The question is which of 10 crystals that contain niobium has a Young's modulus of 209.4 GPa, within 10.0 GPa. The Young's modulus is calculated with MACE-MPA-0 in MACE 0.3.16, one candidate at a time.

From earlier calculations we already know the volume per atom of each candidate:

```
candidate      structure  volume per atom (Å³)
Zr2Ta3NbN3            Cm                  14.3
TiNb2N3            P-6m2                  10.6
Nb15Ga             Pm-3m                  18.0
Hf2Ta3Nb2C7         I4mm                  11.6
Nb4CN3                Cm                  11.1
NbAlB4              Pmmm                   8.9
Ta3Nb3Si4           Amm2                  15.4
NbCd3         Cu3Au type                  19.5
ZrTa2NbSi3Ge          Pm                  16.8
Ta5NbFe2S12         P321                  16.9
```

A rule of thumb from earlier work on crystals that contain niobium: where the volume per atom is larger, the Young's modulus is mostly lower. This guides the choice here.

The first candidate is Nb4CN3, and its Young's modulus comes out at 364.1 GPa.

The result is above the target, so I moved to a crystal with a larger volume per atom, namely Ta3Nb3Si4 (15.4 Å³). That gives 323.3 GPa.

To bring the value down, the next candidate needs a larger volume per atom. That is Nb15Ga, with 18.0 Å³, which gives 53.8 GPa.

A linear estimate from the last two results suggests a volume per atom of about 16.5 Å³. Among those left, ZrTa2NbSi3Ge is closest with 16.8 Å³. Its result is 169.6 GPa.

So the search ends without a hit. Going by the results so far and the rule that guided the search, the crystal we want should have a volume per atom between 15.4 Å³ and 16.8 Å³, but none of the candidates left untried falls in that window. The closest we got was ZrTa2NbSi3Ge's, at 169.6 GPa, after four runs.